### Finding a crystal with the wanted density among crystals of space group P6_3/mcm

The goal is a density of 7.159 g/cm³, within 0.200 g/cm³, among 11 crystals of space group P6_3/mcm. We calculate candidates one by one with SevenNet-l3i5 in SevenNet.

We start from the mean atomic mass, already known for all candidates:

```
candidate,mean atomic mass (u)
Hf5CuSn3,145.8
La5Si3,97.4
Nb5Si3,68.6
Ti5Si3,40.4
La5Ge3,114.1
Zr5Si3,67.5
Zr5CuSb3,98.3
Zr5AuSn3,112.1
La5Sb3,132.5
Zr5SiSn3,93.4
Hf5Si3,122.1
```

Among crystals of space group P6_3/mcm, a higher mean atomic mass mostly goes with a higher density, according to earlier results. This guides which candidate we try.

1. We start with Zr5CuSb3, which gives 7.771 g/cm³.
2. We need a lower result, so we take Zr5SiSn3, with a lower mean atomic mass of 93.4 u. The calculation gives 7.216 g/cm³.

The search therefore ends with this crystal as the one we are looking for.